Finding the biaxial strain in the (001) plane that gives NaLi3Ta2Nb2O12 (Cm) a chosen volume per atom

This section looks for the biaxial strain in the (001) plane that gives NaLi3Ta2Nb2O12 (Cm) a volume per atom of 15.221 Å³, allowing a tolerance of 0.060 Å³. The calculations were carried out with CHGNet 0.3.0+D3(BJ) in the chgnet package. It should be said that runs could only be carried out at -1.5, 0, +1.5 and +3 %, and no intermediate settings were considered.

A first run was made at +1.5 %, and the result is 15.112 Å³. It is known that stretching a crystal usually gives it more volume. As the result up to this point was too low, this pointed towards +3 %, which gave 15.407 Å³. No setting gave a result within the tolerance. The target of 15.221 Å³ lies between the results for +1.5 % and +3 %, which are neighbouring settings, but neither is close enough. The nearer of the two is +1.5 %, with 15.112 Å³, and a straight line between the two results reaches the target at about +2.1 %.